Matching a required effective hole mass within crystals that contain tin

For 13 crystals that contain tin I look for an effective hole mass of 0.305 mₑ, allowing 0.070 mₑ. The effective hole mass is calculated in VASP with r2SCAN, one candidate after another.

For each candidate, the table gives its band gap from earlier calculations.

```
candidate	structure	band gap (eV)
KSn4P3O12	R3c	4.1
Zn2SiSnP4	I-4	1.5
SiGe2SnO8	P-1	2.6
ZrHfSn2O8	P2_1	3.3
ZrGe2SnO6	Pm	2.7
GeSnO3	Amm2	1.9
SnCN2	R-3m	0.5
Ge3SnO7	C2	1.7
BaAl2SnO6	I-42m	1.4
Si5GeSn2C2	Cm	0.4
ZrIn2SnO6	R32	1.6
Li2MgSnS4	Pc	3.1
SrMgZrSnO6	I-4	4.0
```

I choose candidates with the help of earlier results for crystals that contain tin: in these, the band gap and the effective hole mass mostly rise together, so a larger band gap points to a larger effective hole mass.

Beginning with Ge3SnO7, I get 1.890 mₑ.

That is too high, so I turn to a crystal with a smaller band gap: Si5GeSn2C2, whose band gap is 0.4 eV. It gives 0.200 mₑ.

From the last two results, a straight line points to a band gap of about 0.5 eV. I take SnCN2, whose band gap of 0.5 eV is the closest remaining, and get 0.351 mₑ.

With this result the crystal matches the target, and I stop.